The question addressed by these PBEsol calculations in VASP 6.6.1 is at which pressure the bulk modulus of Ti (P6/mmm) equals 159 GPa, within a tolerance of 2 GPa. Runs can be performed at 0, 3, 6 and 12 GPa, and at no settings in between.

At 0 GPa, the first calculation gives a value of 120 GPa. The opening run sat at one end of the available settings, and the value it produced was too low. The remaining candidates all lie on one side, so 3 GPa comes next. Its result is 130 GPa. A linear estimate from the last two results places the target near 11.7 GPa, so the next run is at 12 GPa, the closest available setting. It yields 160 GPa. Since this falls within the tolerance, the search is finished.